For ZnCd3S4 (Cm), we look for the strain along [001] under uniaxial stress giving a band gap of 1.34 eV, accepting results within 0.01 eV. The calculations use AM05 in VASP. The geometries used here were obtained from an earlier relaxation with PBEsol. Calculations can be carried out only at 0, +1, +2 and +3 %, so any answer is restricted to these settings.

A first calculation at +2 % returns 1.28 eV.

This is too low, and one run does not show which way to go, so a second run is made at +3 %. It gives 1.25 eV.

A straight line through the last two runs reaches the target at about 0.0 %. The nearest available setting is 0 %, which gives 1.34 eV.

As this falls within the tolerance, the search is complete after three runs.